## Finding the share of Ga replaced by Ge at which Ga2O3 (C2/m) reaches a set lattice parameter c

Using MACE-MPA-0 in MACE, runs at several settings of share of Ga replaced by Ge are made until the lattice parameter c of Ga2O3 (C2/m) lies within 0.004 Å of 5.888 Å. Runs can be done only at 0, 8.33, 12.5 and 25 %.

A first calculation at 25 % yields 5.986 Å. Result of the first run: too high, at an extreme setting. That leaves the settings on one side only. Next: 8.33 %, which gives 5.876 Å.

The target lies between the results at 8.33 % and 25 %, so 12.5 %, between the two, comes next and gives 5.886 Å. This is within the tolerance, so the search ends here. Exactly 5.888 Å would lie near 12.75 %, interpolated between the runs.